### Matching a chosen formation energy within crystals of space group Pn-3m

Aim: find among 10 crystals of space group Pn-3m one whose formation energy is −0.087 eV/atom, within 0.020 eV/atom. Candidates are run one by one with PBE in VASP 6.6.1. Earlier calculations give the following values of volume per atom for the candidates.

```json
[
  {"candidate": "Hg3Sb2", "volume per atom (Å³)": 33.1},
  {"candidate": "Hg3P2", "volume per atom (Å³)": 25.8},
  {"candidate": "GeC2N4", "volume per atom (Å³)": 23.5},
  {"candidate": "Hg3As2", "volume per atom (Å³)": 28.5},
  {"candidate": "MnGa2Ni3W2", "volume per atom (Å³)": 12.9},
  {"candidate": "V2Ga2FeRu3", "volume per atom (Å³)": 13.2},
  {"candidate": "Hg2O", "volume per atom (Å³)": 24.7},
  {"candidate": "V2Ga2FeNi3", "volume per atom (Å³)": 12.2},
  {"candidate": "Hg3Bi2", "volume per atom (Å³)": 36.0},
  {"candidate": "Cu2S", "volume per atom (Å³)": 20.3}
]
```

Earlier results for crystals of space group Pn-3m show that those with a larger volume per atom mostly have a higher formation energy, which guides the choice here.

First up is Hg3As2, which gives 0.319 eV/atom.

That is too high, so a crystal with a smaller volume per atom is next: V2Ga2FeRu3, whose volume per atom is 13.2 Å³. It gives −0.381 eV/atom.

On a straight line through the last two results, the target would lie at a volume per atom of roughly 19.6 Å³. Among the remaining candidates Cu2S comes closest, with 20.3 Å³. It gives −0.095 eV/atom.

This crystal is the one sought, and the search ends.